Finding the pressure that gives GePbC2 (P3m1) a set lattice parameter a

At which pressure does the lattice parameter a of GePbC2 (P3m1) come to 3.2687 Å, within 0.0020 Å? We find out with r2SCAN+rVV10 in VASP. We restrict the search to the settings we can compute, which are 0, 1, 2 and 4 GPa.

We start at 0 GPa. The result is 3.2868 Å. Our current result is too high. Because pressure usually shortens the lattice parameters, we choose 2 GPa next. That run gives 3.2688 Å. We are within the tolerance now, and the search stops after two runs.